Calculations with HSE06+BSE in VASP are used to identify which of 16 crystals that contain niobium has a refractive index at 589 nm with excitons of 2.403, within 0.020. The candidates are treated one at a time. Prior to these calculations, all structures were relaxed with HSE06. The following table gives the mean atomic mass of every candidate, which is known in advance.

\begin{tabular}{lrr}
\hline
candidate & structure & mean atomic mass (u) \\
\hline
TaNbO5 & Cm & 51 \\
KNbO3 & R3m & 36 \\
LiTaNbAgO6 & R3 & 48 \\
LiNbO3 & R3c & 30 \\
SrNbNO2 & P4mm & 45 \\
Sr2NbAlO6 & P4/mmm & 39 \\
LiNb2AgO6 & R3 & 40 \\
Ca3NbVO8 & Cm & 30 \\
CaNbNO2 & P4mm & 36 \\
BaNbNO2 & P4mm & 55 \\
NbBiO4 & I4\_1/a & 61 \\
KNbO3 & P4mm & 36 \\
NbAlPb2O6 & Fm-3m & 63 \\
NbAlO4 & C2/m & 31 \\
Nb2O5 & C2/m & 38 \\
Ca3Nb2O8 & C2/m & 33 \\
\hline
\end{tabular}

Earlier results for crystals that contain niobium show that those with a higher mean atomic mass mostly have a higher refractive index at 589 nm with excitons. This guides the choice of candidates.

A first calculation for Ca3NbVO8 yields 1.990. As the value falls short of the target, the next candidate is chosen with a higher mean atomic mass. This is TaNbO5 (51 u), which yields 2.140. This is too low, so a crystal with a higher mean atomic mass is taken next: NbAlPb2O6, whose mean atomic mass is 63 u. It gives 2.657. A straight line through the last two results puts the target at a mean atomic mass of about 57 u. BaNbNO2 comes nearest among those left, at 55 u. It gives 2.391. Having reached the target after four runs, the search ends with this crystal.